This search targets a refractive index of 3.260 (within 0.050) among 10 crystals with the zinc-blende structure. I calculate candidates one by one with LDA in VASP. The minimum direct gap of each candidate is known from earlier calculations and is listed in the table below.

| candidate | minimum direct gap (eV) |
|---|---|
| AlAs | 1.96 |
| GaN | 1.94 |
| GaP | 1.89 |
| BeSe | 4.42 |
| MgS | 3.37 |
| AlSb | 1.52 |
| BSb | 2.84 |
| AlN | 4.39 |
| BaS | 3.19 |
| AlP | 3.21 |

Among crystals with the zinc-blende structure, a larger minimum direct gap has mostly gone with a lower refractive index in earlier results, and I rely on this to choose among the candidates.

For the first candidate, AlSb, the calculation gives 3.434. With the result above the target, I move to GaP, whose minimum direct gap of 1.89 eV is larger. The calculation gives 3.253. This crystal is the one sought, as its value is close enough to 3.260 to meet the tolerance.